Which of 8 crystals of space group P4mm has a net spin moment per atom of 0.40 μB, within 0.01 μB? Candidates were calculated one after another with optB88-vdW in VASP. For the geometries, we relied on an earlier relaxation with PBEsol.

Values of the density of states near the Fermi level from earlier calculations are available for all candidates and are collected in the table below.

```json
[
  {"candidate": "Fe2Ni3Pt3", "DOS within 0.2 eV of the Fermi level (states/eV per atom)": 0.97},
  {"candidate": "MnFe2Pd5Pt2", "DOS within 0.2 eV of the Fermi level (states/eV per atom)": 1.04},
  {"candidate": "Mn2Ni3Pt3", "DOS within 0.2 eV of the Fermi level (states/eV per atom)": 1.01},
  {"candidate": "Co2Ni3Pt3", "DOS within 0.2 eV of the Fermi level (states/eV per atom)": 1.45},
  {"candidate": "Ni3Pd2Pt3", "DOS within 0.2 eV of the Fermi level (states/eV per atom)": 1.55},
  {"candidate": "MnFe2Co5Pt2", "DOS within 0.2 eV of the Fermi level (states/eV per atom)": 1.00},
  {"candidate": "MnFe2Ni5Pt2", "DOS within 0.2 eV of the Fermi level (states/eV per atom)": 1.33},
  {"candidate": "Mn3Co3Ni2N2", "DOS within 0.2 eV of the Fermi level (states/eV per atom)": 1.18}
]
```

The choice of the next candidate was based on earlier results for crystals of space group P4mm, in which a higher density of states near the Fermi level mostly accompanies a smaller net spin moment per atom. We began with MnFe2Co5Pt2, whose net spin moment per atom comes out as 1.66 μB. Next, Ni3Pd2Pt3 was chosen for its higher density of states near the Fermi level of 1.55 states/eV per atom, since the previous value was too high. It yields 0.39 μB. Since its value matches the target of 0.40 μB within the tolerance, this crystal is the one that was looked for.